We ask at which share of Al replaced by Ga the electronic permittivity of MgAl2O4 (R3m) reaches 3.25, within 0.03, and answer this with r2SCAN calculations in the unnamed code. No settings other than 0, 25, 50, 75 and 100 % were considered in the runs.

The search opens with a run at 0 %, which gives 2.95. Starting from an end setting, the search obtained a value below the target, so only settings on the opposite side remain under consideration. Of these, 25 % is taken next and gives 3.09.

The last two runs, joined by a straight line, point to roughly 54 %. At 50 %, the closest setting available, the value is 3.25. With the result now inside the tolerance, the search ends. It required three runs in all.